Problem: at which pressure does the mean nearest-neighbour distance of Si2SnO6 (C2) reach 1.6608 Å, within 0.0005 Å? Calculations with PBE in VASP answer this. At settings other than 0, 3, 6 and 9 GPa, no runs are possible.

A first calculation at 3 GPa yields 1.6647 Å. Here the value is too high. It is known that pressure usually brings the atoms closer together, so 6 GPa is chosen next. The run gives 1.6611 Å. That result is close enough to the target of 1.6608 Å, and the search stops after two runs.